Matching a required maximum atomic spin moment among crystals of space group Imm2

A maximum atomic spin moment of 6.842 μB, within 0.200 μB, is the target for a search among 8 crystals of space group Imm2. The calculations use r2SCAN in the unnamed code, one candidate after another.

The following table lists the volume per atom for every candidate, taken from earlier calculations.

| candidate | volume per atom (Å³) |
|---|---|
| TiTa2CrO8 | 11.076 |
| Eu2MnCrSb4 | 26.385 |
| HfTiNbO6 | 10.116 |
| InFe2Pb | 19.402 |
| CuSiO3 | 8.603 |
| Eu2MnCrBi4 | 28.548 |
| InFe6Pb5 | 20.195 |
| TbYAl8 | 18.803 |

Among crystals of space group Imm2, a larger volume per atom has mostly gone with a larger maximum atomic spin moment in earlier results, and the search uses this as a guide.

First comes HfTiNbO6. Its maximum atomic spin moment is 0.430 μB. Since the value lies below the target, Eu2MnCrBi4 is chosen next for its larger volume per atom of 28.548 Å³. It yields 6.860 μB. The result lies within the tolerance, so this crystal is the one sought. The search took two runs.